Among 11 films with (110) faces, the one sought has an electron affinity of 3.51 eV, allowing 0.10 eV. Its electron affinity is obtained candidate by candidate with HSEsol in VASP 6.6.1. Relaxed structures served as input, obtained beforehand with PBE. From earlier calculations, the band gap of every candidate is already known:

```
candidate,crystal structure,film,band gap (eV)
InAs(110),zinc blende,6.6 Å,1.084
Hf2Sn3O10(110),–,"7 Å, Hf at the surface",3.118
SnS(110),Pnma,5.7 Å,1.426
Ge5Sn(110),C2/m,"7.9 Å, H-capped",1.927
InCuSe2(110),I-42d,6.2 Å,1.630
CsTlI2(110),–,"11 Å, Tl at the surface",3.570
KI(110),CsCl type,12.3 Å,3.943
LiGaTe2(110),I-42d,9.1 Å,2.552
NaAgO(110),half-Heusler,4.0 Å,2.012
ZnTe(110),zinc blende,13.1 Å,2.348
CsH(110),CsCl type,10.9 Å,2.708
```

Earlier results for films with (110) faces show that those with a larger band gap mostly have a smaller electron affinity. This guides the choice among the candidates.

The search opens with NaAgO(110), whose electron affinity comes out as 3.71 eV.

Too high a value calls for a larger band gap. The candidate ZnTe(110), with 2.348 eV, is calculated next and gives 3.44 eV.

This crystal matches the target of 3.51 eV and is the one that was looked for. The search ends after two runs.